### Looking through crystals of three elements for a target value of minimum direct gap

Target: a minimum direct gap of 4.26 eV, within 0.20 eV, for one of 11 crystals of three elements. Calculations are done one at a time with evGW0@PBEsol in VASP. Relaxation of the structures was done separately, with HSE06, before the runs listed here.

The mean atomic mass, already known, is listed for each candidate:

| candidate | mean atomic mass (u) |
|---|---|
| GaAlAs2 (P3m1) | 61.6 |
| Ga2B3N5 (Cm) | 24.2 |
| ScAgO2 (P6_3/mmc) | 46.2 |
| W3MoO12 (I4mm) | 52.5 |
| NbAlO4 (C2/m) | 30.6 |
| AlAgO2 (P6_3/mmc) | 41.7 |
| AlInAs2 (P3m1) | 72.9 |
| CdSiP2 (I-42d) | 50.6 |
| InAgO2 (P6_3/mmc) | 63.7 |
| Ge2Bi2Te5 (Cm) | 133.5 |
| GaCuS2 (I-42d) | 49.3 |

For crystals of three elements, earlier results link a higher mean atomic mass with a smaller minimum direct gap in most cases. Candidates are picked with this in mind.

1. The first calculation, for CdSiP2, gives 1.89 eV.
2. The result is below target. Next comes Ga2B3N5, whose mean atomic mass is lower at 24.2 u, and it gives 5.11 eV.
3. On a linear estimate, the required mean atomic mass is about 31.2 u. The nearest remaining crystal, NbAlO4 with 30.6 u, gives 6.47 eV.
4. Contrary to the guide, NbAlO4 gives a result further from the target. The search goes on with the mean atomic mass as a rough pointer only. To bring the value down, GaCuS2 is chosen (mean atomic mass 49.3 u, higher). Result: 1.88 eV.
5. Linear estimate: target at a mean atomic mass near 39.6 u. Of the remaining candidates, AlAgO2 at 41.7 u comes closest. Result: 4.23 eV.

It meets the target of 4.26 eV. This is the crystal sought.